Finding a crystal with a given minimum optical phonon frequency among crystals that contain germanium

The aim is to find a crystal among 12 crystals that contain germanium whose minimum optical phonon frequency is 40.15 cm⁻¹, accurate to 2.00 cm⁻¹. Candidates are run one at a time with GFN1-xTB in tblite 0.8.0. From previous calculations, the volume per atom of each candidate is as follows.

```json
[
  {"candidate": "SiGe3 (Cmcm)", "volume per atom (Å³)": 23.7},
  {"candidate": "SiGe (Ama2)", "volume per atom (Å³)": 23.1},
  {"candidate": "Si5Ge2PbC4 (Pmm2)", "volume per atom (Å³)": 15.3},
  {"candidate": "Si6GeSn (P-42m)", "volume per atom (Å³)": 23.3},
  {"candidate": "Si3Ge2PbC2 (Cmm2)", "volume per atom (Å³)": 17.3},
  {"candidate": "Si4GePbN8 (I-4)", "volume per atom (Å³)": 11.6},
  {"candidate": "ZrSi3Ge3C (P3m1)", "volume per atom (Å³)": 20.9},
  {"candidate": "SiGe2Sn (I-42d)", "volume per atom (Å³)": 25.2},
  {"candidate": "Si4Ge2PbC3 (I-4m2)", "volume per atom (Å³)": 16.3},
  {"candidate": "SiGe (P2_1/m)", "volume per atom (Å³)": 23.1},
  {"candidate": "Ge7Pb (P3m1)", "volume per atom (Å³)": 26.2},
  {"candidate": "SiGe (Amm2)", "volume per atom (Å³)": 23.1}
]
```

In earlier work on crystals that contain germanium, the minimum optical phonon frequency has generally been lower where the volume per atom is larger, so we pick candidates with that in mind.

Starting with SiGe (Ama2), the result is 59.10 cm⁻¹.

Since the value is too high, a crystal with a larger volume per atom comes next. That is Ge7Pb, at 26.2 Å³, and it yields 27.78 cm⁻¹.

From a straight line through the last two results, the volume per atom we want is about 25.0 Å³. The nearest remaining candidate is SiGe2Sn (25.2 Å³), giving 40.56 cm⁻¹.

The result meets the target of 40.15 cm⁻¹, so this is the crystal we wanted.